**Strain along [001] under uniaxial stress needed to reach a target volume per atom in W3MoO12 (P4)**

Using SevenNet-l3i5 in SevenNet 0.13.0, we determine at which strain along [001] under uniaxial stress the volume per atom of W3MoO12 (P4) comes to 14.254 Å³, within 0.020 Å³. Keep in mind that runs exist only for -3, -2, -1 and 0 %, so the answer must be one of these settings.

We begin at 0 %, where the calculation gives 14.387 Å³. Because stretching a crystal usually gives it more volume, a result that is too high tells us which side to search on. The next run uses -1 % and gives 14.299 Å³.

The value came closer to the target but did not reach it, so the next run is at -2 %, further along. The result is 14.220 Å³. For this case no setting is good enough. The target of 14.254 Å³ lies between the results for -2 % and -1 %, neighbours in the list of settings, and both miss it by more than the tolerance. -2 % comes closest, at 14.220 Å³, and a straight line through the two results meets the target at about -1.6 %.

Each run mentioned above appears in the table below, listed in the order of execution.

| strain (%) | volume per atom (Å³) |
|---|---|
| 0 | 14.387 |
| -1 | 14.299 |
| -2 | 14.220 |